Target: a Fermi velocity of 9.631 ×10⁵ m/s for Al2Ir (P4/mmm), within 0.030 ×10⁵ m/s. The biaxial strain in the (001) plane is varied in r2SCAN runs with VASP. The structures were relaxed beforehand with PBE, a different method. We can run at 0, +1, +2 and +3 % only.

The search starts at 0 %, which gives 9.742 ×10⁵ m/s.

Because the first run already sits at the end of the available range and its result is too high, the search continues on the one remaining side with +1 %, which yields 9.650 ×10⁵ m/s.

The result is within tolerance, which ends the search after two runs.